## Exercise: the biaxial strain in the (0001) plane that gives Co4Si3Ge (R3) a chosen mean nearest-neighbour distance

Find the biaxial strain in the (0001) plane at which Co4Si3Ge (R3) has a mean nearest-neighbour distance of 2.314 Å, within 0.001 Å. The runs use PBE in GPAW. We may compute the crystal at -2.25, -1.5, -0.75 and 0 % and at no other setting.

We begin at 0 % and obtain 2.338 Å.

The value is too high. We know that stretching a crystal usually moves its atoms apart, so -0.75 % is the setting to try, and it yields 2.331 Å.

Drawing a straight line through the last two points puts the target near -2.57 %. We run the nearest setting, -2.25 %, and get 2.314 Å.

The result meets the target 2.314 Å within the tolerance, so no further run is needed.